Searching crystals that contain molybdenum for a target density

Using PBE in VASP, the density is calculated candidate by candidate until one of the 10 crystals that contain molybdenum comes within 0.3 g/cm³ of 11.2 g/cm³.

The mean atomic mass is already known for every candidate and is listed below.

| candidate | structure | mean atomic mass (u) |
|---|---|---|
| TiTaMo2 | C2/m | 105.2 |
| TiMo2 | Fmmm | 79.9 |
| WMoSi4 | Cmmm | 65.4 |
| CaMoO4 | I4_1/amd | 33.3 |
| Li6MoSiO8 | Pm | 18.4 |
| W3Mo | Pm-3n | 161.9 |
| CrMoB4 | R-3m | 31.9 |
| RbIn2MoF6 | Fm-3m | 52.5 |
| VCo2Ni2Mo | C2 | 63.7 |
| Zr2HfMoO8 | Pmm2 | 48.7 |

Among crystals that contain molybdenum, a higher mean atomic mass has mostly gone with a higher density in earlier results, and the search uses this as a guide.

First in line is Li6MoSiO8, with a density of 2.8 g/cm³.

Since the value is below the target, a candidate with a higher mean atomic mass is chosen: TiTaMo2, at 105.2 u. Its result is 10.6 g/cm³.

Too low. The search turns to W3Mo, whose mean atomic mass of 161.9 u is higher, and finds 16.7 g/cm³.

The search closes here with no crystal found, after three runs. Expected range for mean atomic mass, from the results and the search rule: 105.2 u to 161.9 u. No candidate that is still untried lies within it. Closest result: 10.6 g/cm³, for TiTaMo2.